This example searches among 10 crystals that contain germanium. The goal is a band gap of 1.5 eV, within 0.2 eV. Each run calculates one candidate with PBE0 in VASP 6.6.1. The atomic positions and cells had already been relaxed with PBEsol.

The mean atomic mass is known in advance for each crystal. Here are the values.

```
candidate                  mean atomic mass (u)
Mg3SiGe2N6 (P31c)                          27.5
CsRbGe2Br6 (Pm)                            84.3
ZrGeO3 (cubic perovskite)                  42.4
Mg2TiGeO6 (R3)                             26.5
RbGeI2Br (Cm)                              98.4
Si3Ge (P3m1)                               39.2
ZrSi4GeN8 (Pm)                             27.7
Si5Ge6Sn (P3m1)                            57.9
Si5GeSn2 (P1)                              56.3
SiGeO4 (Pmmm)                              27.5
```

What do earlier results tell us? For crystals that contain germanium, the band gap is mostly smaller when the mean atomic mass is higher. We pick candidates with this in mind. The first candidate is Si5Ge6Sn. Its band gap comes out as 0.8 eV. The result lies below the target. So we turn to ZrGeO3, which has a lower mean atomic mass of 42.4 u. Its value is 3.2 eV. A straight line through the last two results puts the target at a mean atomic mass of about 53.4 u. Of the crystals left, Si5GeSn2 comes nearest, with 56.3 u. It gives 1.4 eV. This is the crystal sought. We found it after three runs.